## Target volume per atom among crystals of space group Pnnm

We search 11 crystals of space group Pnnm for a volume per atom of 20.617 Å³ within 0.400 Å³. The volume per atom of each candidate is calculated separately with WC in SIESTA.

The mean atomic mass of each candidate is already known and is listed below.

```
candidate  mean atomic mass (u)
MoSb2                     113.2
NiAs2                      69.5
Zr2CN                      52.1
CoCuSn2                    90.0
Ti2CN                      30.4
CuPdSn2                   101.8
RuB4                       28.9
CuAgSn2                   102.2
OsAs2                     113.4
CoAs2                      69.6
NiCuSn2                    89.9
```

Earlier results are available for crystals of space group Pnnm. They show that the volume per atom mostly rises with the mean atomic mass, so a higher mean atomic mass points to a larger volume per atom. This guides the selection. Candidate 1 is RuB4. Its volume per atom is 8.197 Å³. The value lies below the target. The next choice is MoSb2, with a higher mean atomic mass of 113.2 u. It gives 23.489 Å³. The last two results, joined by a straight line, point to a mean atomic mass of about 97.4 u. CuPdSn2 is nearest among those left (101.8 u) and gives 19.345 Å³. A linear estimate gives a mean atomic mass of about 105.3 u. Among the remaining candidates, CuAgSn2 comes closest at 102.2 u. It gives 20.696 Å³. This value is within the tolerance. The search ends with this crystal, after four runs.